For Hf4Ta3 (Imm2), the pressure is sought at which the lattice parameter b equals 4.631 Å to within 0.003 Å. The calculations employ LDA and were run in VASP 6.6.1. Only the settings 0, 3, 6 and 12 GPa are open to calculation in the present work.

The initial run was made at 0 GPa and produced 4.644 Å. It is established that pressure usually shortens the lattice parameters. Given that the value so far is too high, the next setting to examine is 6 GPa, and its result is 4.618 Å.

A linear estimate from the last two results places the target at about 3.0 GPa. The run was made at 3 GPa, the closest setting available, and yielded 4.629 Å. The tolerance is met, and the search is accordingly closed.